# Finding the shear strain between [100] and [010] that gives Sr2CdPt2 (Immm) the wanted mean nearest-neighbour distance

The task is to find the shear strain between [100] and [010] at which the mean nearest-neighbour distance of Sr2CdPt2 (Immm) reaches 2.8934 Å, within 0.0030 Å. We answer this with r2SCAN calculations in VASP 6.6.1. You can pick from 0, +2.25, +4.5 and +6.75 %, and no other settings are possible for the runs.

Our starting point is 0 %, with a result of 2.9249 Å.

The first run, at the outermost setting, gave a value that is too high. With that, the search can only move in one direction. Next comes +2.25 %, with a result of 2.9191 Å.

The direction was right but the step was too small. Going on to +4.5 %, we get 2.9030 Å.

Fitting a straight line to the last two points gives about +5.8 %. The closest setting we can use is +6.75 %, with a result of 2.8866 Å.

Between +4.5 % and +6.75 % there is no further setting to try, and neither of them lands within the tolerance of the target. Of the two, +6.75 % comes closest with 2.8866 Å. If we draw a straight line between the results, 2.8934 Å is reached at about +5.8 %.